Matching a required mean nearest-neighbour distance among crystals of two elements

Of 16 crystals of two elements, one is sought whose mean nearest-neighbour distance comes to 2.59 Å, within 0.05 Å. Each candidate is calculated in turn with PBE in Quantum ESPRESSO. For each candidate, the mean atomic mass is already available:

\begin{tabular}{lr}
\hline
candidate & mean atomic mass (u) \\
\hline
Fe7Co (Cmmm) & 56.2 \\
AlP (P6\_3/mmc) & 29.0 \\
TaAl (R-3m) & 104.0 \\
ZrMo2 (cubic Laves) & 94.4 \\
SrSe (rock salt) & 83.3 \\
NbCu5 (P6\_322) & 68.4 \\
KI (CsCl type) & 83.0 \\
InSb (zinc blende) & 118.3 \\
YB6 (Pm-3m) & 22.0 \\
VB (rock salt) & 30.9 \\
NiCu2 (fluorite) & 61.9 \\
Si7Sn (P-43m) & 39.4 \\
Si3C (P3m1) & 24.1 \\
W2B (Pbcn) & 126.2 \\
NaCl (P6\_3/mmc) & 29.2 \\
TiO2 (Pbca) & 26.6 \\
\hline
\end{tabular}

The search is guided by a trend seen in earlier results for crystals of two elements: where the mean atomic mass is higher, the mean nearest-neighbour distance is mostly larger as well.

1. For the first candidate, Si3C, the mean nearest-neighbour distance comes out as 2.05 Å.
2. Since the value lies below the target, NiCu2 is chosen next for its higher mean atomic mass of 61.9 u. It yields 2.37 Å.
3. A linear estimate from the last two results points to a mean atomic mass of about 87.9 u. The closest remaining candidate is SrSe, at 83.3 u, which gives 3.14 Å.
4. The last two results, joined by a straight line, call for a mean atomic mass near 68.0 u. Among those left, NbCu5 (68.4 u) is closest. It gives 2.59 Å.

This is the crystal that was looked for, and the search stops here.